Which of the crystals that contain oxygen has the wanted effective electron mass

The task is to find, among 12 crystals that contain oxygen, one whose effective electron mass is 0.18 mₑ within 0.02 mₑ. The effective electron mass comes from PBE+D3 calculations in CP2K, run for one candidate at a time. All geometries come from an earlier relaxation with PBE.

The band gap of each candidate is already known from earlier calculations:

| candidate | structure | band gap (eV) |
|---|---|---|
| SiGeSn2O8 | I-4 | 1.3 |
| AlGa3O6 | Cm | 2.4 |
| ZnSnO3 | R32 | 1.0 |
| LaAlO3 | R-3c | 4.0 |
| LiInO2 | R-3m | 2.2 |
| Mg10ZnCdO12 | P-1 | 2.9 |
| MgZnAl4O8 | F-43m | 4.3 |
| Al2GaInO6 | Cm | 2.2 |
| SrSn2PbO6 | I-42m | 1.2 |
| ZnAgP2HO7 | P-1 | 2.6 |
| GeO2 | P6_222 | 3.0 |
| Si2GeSnO8 | P3 | 2.9 |

In earlier results for crystals that contain oxygen, the band gap and the effective electron mass mostly rise together. A larger band gap therefore points to a larger effective electron mass, and that guides the choice.

I started with LaAlO3 and got an effective electron mass of 0.69 mₑ. Too high. The next candidate is ZnSnO3, whose band gap is smaller at 1.0 eV, and it gives 0.17 mₑ. With this result inside the tolerance, the search is complete after two runs.